Goal: a maximum zone-centre phonon frequency without LO shift of 324.17 cm⁻¹, within 30.00 cm⁻¹, among 12 crystals of space group Fm-3m. One candidate per run, calculated with PBE in the unnamed code.

From earlier calculations, the candidates have the following values of mean nearest-neighbour distance:

| candidate | mean nearest-neighbour distance (Å) |
|---|---|
| Rb2MoCl6 | 2.67 |
| KHf2TiO6 | 2.22 |
| Sr2MgBiO6 | 2.22 |
| Cs2AlCuI6 | 3.09 |
| Au7Pd | 2.92 |
| CaLaTi2O6 | 2.12 |
| Cs2GaCuI6 | 3.12 |
| NiAu7 | 2.89 |
| CaLaBi2O6 | 2.38 |
| Tl2SnCl6 | 2.73 |
| Ba2ZrNbO6 | 2.24 |
| NiCu6Pt | 2.60 |

Among crystals of space group Fm-3m, earlier results show that a larger mean nearest-neighbour distance mostly goes with a lower maximum zone-centre phonon frequency without LO shift. This guides the choice of candidates.

Cs2AlCuI6 comes first and gives 188.95 cm⁻¹. This is too low, so the next candidate has a smaller mean nearest-neighbour distance: Au7Pd, with 2.92 Å. It gives 151.59 cm⁻¹. The step to Au7Pd led away from the target, which shows that mean nearest-neighbour distance is only a rough guide. The search proceeds. Next, with a smaller mean nearest-neighbour distance: Rb2MoCl6 (2.67 Å), giving 318.18 cm⁻¹. This is the crystal being looked for. The search ends after three runs.